### Pressure needed for a given density of states near the Fermi level in AlAuI4 (R-3m)

Which pressure gives AlAuI4 (R-3m) a density of states near the Fermi level of 0.798 states/eV per atom, within 0.010 states/eV per atom? Runs with r2SCAN+D3(BJ) in the unnamed code settle it. The structures used here are PBE+D3(BJ) relaxations. Runs are possible only at the following settings: 0, 0.5, 1 and 2 GPa.

The search starts at 0 GPa, with a result of 0.874 states/eV per atom. Starting at the extreme setting left a value that is too high. Every remaining setting lies on one side. The next run uses 1 GPa and gives 0.768 states/eV per atom. The last two results, joined by a straight line, hit the target at about 0.72 GPa. A run at 0.5 GPa, the nearest setting, gives 0.818 states/eV per atom. No setting meets the target. 0.5 GPa and 1 GPa are neighbours, and the target lies between their results, but neither is within the tolerance. The closest is 0.5 GPa, with 0.818 states/eV per atom. A straight line between the two results reaches 0.798 states/eV per atom at about 0.70 GPa.